I want to know at which biaxial strain in the (001) plane the band gap of Ag5I2Cl3 (Immm) comes to 0.52 eV, within 0.01 eV. To find out, I run PBEsol calculations in GPAW 26.7.0. I can only run the calculation at the following settings: 0, +1, +2 and +3 %.

I begin at +1 %, which gives 0.56 eV.

Since the result lies above the target and one run says nothing about the direction, I add a run at 0 %, which gives 0.60 eV.

A straight line through the last two runs reaches the target at about +2.0 %. The nearest setting available is +2 %, which gives 0.52 eV.

That is close enough to the target of 0.52 eV, and I stop after three runs.